Locating a wanted effective electron mass among crystals that contain mercury

The task is to find which of 11 crystals that contain mercury has an effective electron mass of 0.06 mₑ, to within 0.01 mₑ. Calculations with PBEsol in VASP 6.6.1 give the effective electron mass of one candidate at a time. Earlier calculations give the band gap of each candidate, as the table below lists.

| candidate | band gap (eV) |
|---|---|
| Na2HgI4 (P-42m) | 1.9 |
| Zn2CdHgTe4 (I-4) | 0.5 |
| ZnHgSnSe2S2 (C2) | 0.8 |
| ZnHgSiSe2S2 (P-4) | 1.1 |
| Zn4HgS5 (R3m) | 0.9 |
| Mg2Cd2HgSe5 (R3m) | 0.4 |
| Hg3Pb2SeS4 (Imm2) | 0.5 |
| ScGaHgO4 (R3m) | 0.9 |
| Mg2CdHg2Te5 (C222_1) | 0.6 |
| Ga2HgTe4 (I-4) | 0.7 |
| Ga2HgSe4 (I-4) | 0.9 |

For crystals that contain mercury, earlier results link a larger band gap to a larger effective electron mass in most cases, and the search relies on this link.

We begin with ZnHgSnSe2S2 and obtain 0.12 mₑ.

The value lies above the target, and Mg2CdHg2Te5, with a smaller band gap of 0.6 eV, comes next. The calculation yields 0.06 mₑ.

This meets the target of 0.06 mₑ, so this crystal is the one sought.